## Search among crystals that contain arsenic for a target minimum direct gap

Candidates: 12 crystals that contain arsenic. Wanted: a minimum direct gap of 4.08 eV, allowing 0.09 eV. Each is calculated in turn with PBE0 in VASP 6.6.1. These calculations use geometries relaxed earlier with PBEsol. Each candidate's mean atomic mass, known beforehand, is listed below.

```
candidate            mean atomic mass (u)
Al3SbAs2 (I-4m2)                    58.76
Ca6As2Br3Cl3 (P4mm)                 52.60
Na2NbAsO6 (R32)                     30.98
CaAuAs (P6_3/mmc)                  103.99
GaIn3As4 (P-43m)                    89.23
InAs (wurtzite)                     94.87
InAs (zinc blende)                  94.87
Ga6Sb3AsP2 (Pmm2)                   76.71
TaGaCd2As4 (Pmm2)                   96.90
Al3Ga2SbAs4 (R3m)                   64.18
Al2SbAs (P-4m2)                     62.66
AlInAs2 (F-43m)                     72.91
```

Past results for crystals that contain arsenic: where the mean atomic mass is higher, the minimum direct gap is mostly smaller. Choosing candidates on that basis.

Began with GaIn3As4 and got 1.34 eV.

Since the last result is too low, tried Na2NbAsO6 (a lower mean atomic mass, 30.98 u) and got 4.05 eV.

This is the crystal sought (target 4.08 eV). Search stopped after two runs.